Which of 8 crystals that contain aluminium has an electronic permittivity of 2.08, within 0.10? We calculate the electronic permittivity one candidate at a time with PBEsol in Quantum ESPRESSO. Earlier calculations give the minimum direct gap of each candidate:

| candidate | structure | minimum direct gap (eV) |
|---|---|---|
| LaAlO3 | P6_3/mmc | 3.363 |
| Ba2TaAlO6 | P4/mmm | 1.323 |
| LiMgAlF6 | P312 | 7.610 |
| Al2AsP | P3m1 | 1.851 |
| AlGa2BN4 | P-42m | 2.880 |
| LiAlO2 | P6_3/mmc | 3.909 |
| LiAlS2 | I-42d | 3.369 |
| YAl2GaN4 | P-42m | 2.519 |

Earlier results for crystals that contain aluminium show that a larger minimum direct gap mostly goes with a lower electronic permittivity, which guides the choice.

We start with Al2AsP, whose electronic permittivity comes out as 8.99. To lower the result, the next candidate has a larger minimum direct gap: LiMgAlF6 at 7.610 eV, yielding 2.06. This crystal is the one sought, and the search ends.